Goal: among 12 crystals of two elements, find one whose maximum zone-centre phonon frequency without LO shift is 163.4 cm⁻¹, allowing 8.0 cm⁻¹ either way. We run MACE-MPA-0 in MACE for one candidate at a time.

For each candidate the mean atomic mass is already available:

| candidate | structure | mean atomic mass (u) |
|---|---|---|
| Cu3Ru | P-6m2 | 73 |
| Cu3Ir | P6_3/mmc | 96 |
| AlMo | Cmmm | 61 |
| PtMo | P4/mmm | 146 |
| V2Co | antifluorite | 54 |
| NbMo | CsCl type | 94 |
| TiMo | CsCl type | 72 |
| PtRu9 | P-6m2 | 110 |
| Ni2Si5 | P4/mmm | 37 |
| ScP | P6_3/mmc | 38 |
| FePd | CsCl type | 81 |
| Al4Ag3 | R3m | 62 |

Among crystals of two elements, a higher mean atomic mass has mostly gone together with a lower maximum zone-centre phonon frequency without LO shift in earlier results, which helps guide the choice here.

The first candidate, TiMo, gives 217.9 cm⁻¹.

That is too high, so we pick a crystal with a higher mean atomic mass next: NbMo, whose mean atomic mass is 94 u. It gives 226.1 cm⁻¹.

For NbMo, the value went the wrong way despite the rule of thumb. Clearly the mean atomic mass does not tell the whole story, but we keep going. To bring the value down, we choose a crystal with a higher mean atomic mass, namely PtRu9 (110 u). The result is 223.0 cm⁻¹.

Too high, so the next candidate should have a higher mean atomic mass. We take PtMo (146 u) and get 168.3 cm⁻¹.

This crystal meets the target of 163.4 cm⁻¹ within the tolerance, and the search ends.